Search for the biaxial strain in the (0001) plane at which SnS2 (CdI2 type) reaches a set phonon-limited electron mobility at 300 K normal to the strained plane

The question is at which biaxial strain in the (0001) plane the phonon-limited electron mobility at 300 K normal to the strained plane of SnS2 (CdI2 type) reaches 58.01 cm²/(V s), within 0.50 cm²/(V s). I answer it with PBE+D3(BJ) calculations in Quantum ESPRESSO. Mobilities combine HSE06 bands (VASP) with GGA electron–phonon couplings (Quantum ESPRESSO). The protocol allows runs at -3, -2, -1 and 0 % and at no other settings.

Run 1 is at 0 %. It gives 66.92 cm²/(V s). The first run, at the extreme end of the available settings, gave a result that was too high, so only the settings on one side of it remain. I continue with -1 %, which gives 60.76 cm²/(V s).

The value moved toward the target without reaching it, so I continue to -2 %. It gives 59.55 cm²/(V s). Drawing a straight line through the last two runs puts the target at roughly -3.3 %. I take -3 %, the nearest available, and get 56.83 cm²/(V s). The search ends without a match. Neighbouring settings -3 % and -2 % bracket the target of 58.01 cm²/(V s), yet both results stay outside the tolerance. I record -3 % as the closest, with 56.83 cm²/(V s), and note that linear interpolation puts the target at about -2.6 %.

Below, the runs described in this protocol are given in the order in which I made them.

```
strain (%)	phonon-limited electron mobility at 300 K normal to the strained plane (cm²/(V s))
0	66.92
-1	60.76
-2	59.55
-3	56.83
```